Notes on strain along [110] under uniaxial stress and the target uniaxial stress of Cu2S (P4_32_12)

Question: at which strain along [110] under uniaxial stress does the uniaxial stress of Cu2S (P4_32_12) reach 0.820 GPa, within 0.080 GPa? Calculations with PBEsol in the unnamed plane-wave code are used to find out. Runs can be done only at -1, -0.5, +0.5 and +1 %.

Beginning with +0.5 %, the value comes out at 0.411 GPa.

Current value too low. As more stretching needs more tensile stress, +1 % is the setting to try now. It gives 0.833 GPa.

That is within the tolerance of the target, so the search stops here.